At which strain along [100] under uniaxial stress does the transverse strain of InAu6Sb (Pmm2) reach -0.537 %, within 0.100 %? We answer this with PBEsol calculations in the unnamed code. We can run the calculation only at -3, -1.5, +1.5 and +3 %.

The first run, at -3 %, gives 1.467 %. The value so far is too high. Since a crystal that is stretched in one direction usually shrinks across it, the next run moves to +1.5 %, which gives -0.591 %.

With this value inside the tolerance, the search stops. It takes two runs in all. The runs, interpolated, give -0.537 % exactly at about +1.38 %.